Calculations with r2SCAN+D3(BJ)-ATM in the unnamed plane-wave code were used to find the biaxial strain in the (0001) plane at which GaN (wurtzite) has an effective hole mass of 0.400 mₑ, within 0.004 mₑ. Calculations are available only at -1.5, -0.75, 0, +0.75 and +1.5 %.

We started at 0 % and obtained 0.439 mₑ.

The value was too high, but one run cannot show the direction. We therefore ran a second calculation at -0.75 % and obtained 0.478 mₑ.

A straight line through the last two runs reaches the target at about +0.75 %. The nearest available setting is +0.75 %, which gave 0.434 mₑ.

The last two runs define a straight line that meets the target at roughly +1.91 %. The nearest setting we could use was +1.5 %, and it gave 0.400 mₑ.

This meets the tolerance. In total, the search required four runs.